### Choosing from crystals that contain cobalt by elastic constant C11

I looked for a crystal among 11 crystals that contain cobalt with an elastic constant C11 of 286.1 GPa within 7.0 GPa, calculating one candidate at a time with PBE in CP2K 2026.2.

For each candidate, the formation energy is known from previous calculations:

| candidate | structure | formation energy (eV/atom) |
|---|---|---|
| TiCoAs | half-Heusler | -0.8048 |
| CoNi3Sn4 | R3 | 0.1226 |
| CoPt2Si6 | I4/mmm | -0.4032 |
| ZrCoAs | half-Heusler | -0.8338 |
| ZrCoP | half-Heusler | -0.9557 |
| TaCo2Ir | P4/mmm | -0.3681 |
| Al2CoRu | Heusler | -0.6159 |
| CoNi2Ge6 | I4/mmm | -0.1065 |
| TiAlCoAg | P4mm | -0.2506 |
| CoPd2Si6 | I4/mmm | -0.2427 |
| FeCo | CsCl type | -0.0952 |

Among crystals that contain cobalt, a higher formation energy has mostly gone with a lower elastic constant C11 in earlier results. That guided the choice here. I started with ZrCoAs. Its elastic constant C11 comes out as 268.8 GPa. Below the target. ZrCoP has a lower formation energy, -0.9557 eV/atom, and gives 290.1 GPa. This crystal is the one being sought, so the search ends after two runs.